Tuning the Fermi velocity of HfN (rock salt) by strain along [110] under uniaxial stress

We search for the strain along [110] under uniaxial stress at which the Fermi velocity of HfN (rock salt) reaches 10.60 ×10⁵ m/s within 0.01 ×10⁵ m/s, computing each run with PBE in VASP. The setup permits runs at -0.8, 0, +0.8 and +1.6 %. No intermediate or further settings enter the calculation.

Starting at 0 %, we find 10.71 ×10⁵ m/s.
Too high. A single run gives no direction, so we add a run at +1.6 %, which yields 10.60 ×10⁵ m/s.
This is close enough to the target of 10.60 ×10⁵ m/s, and the protocol ends after two runs.